Target mean nearest-neighbour distance for ZrHf3Si4 (Pm): search over biaxial strain in the (001) plane

The question for ZrHf3Si4 (Pm) is which biaxial strain in the (001) plane gives a mean nearest-neighbour distance of 2.57 Å within 0.01 Å. Runs with PBE in GPAW settle it. The setting can take the values -2.4, -1.2, 0, +1.2 and +2.4 %, and runs at intermediate settings are not possible.

We start at -2.4 % and obtain 2.55 Å.
The current result is too low, and stretching a crystal usually moves its atoms apart. The search accordingly continues with -1.2 % and obtains 2.57 Å.
That meets the target of 2.57 Å within the tolerance. The search ends after two runs.